This search looks for the share of S replaced by Te at which the lattice parameter c of Mg2SeS (R-3m) comes to 18.4032 Å, within 0.0600 Å, using PBEsol in VASP 6.6.1. For this question, the workflow performs runs at 0, 25, 50, 75 and 100 % and at no intermediate setting.

The first run, at 75 %, gives 19.3958 Å. To find the direction after a result above the target, we run at 100 % and obtain 19.6978 Å. Since the last step led away from the target, the next run goes to the opposite side, at 25 %, and returns 18.7607 Å. The last step moved in the right direction but not far enough, so the next run goes further, to 0 %. It gives 18.4147 Å. The target of 18.4032 Å is met within the tolerance, so no further run is needed.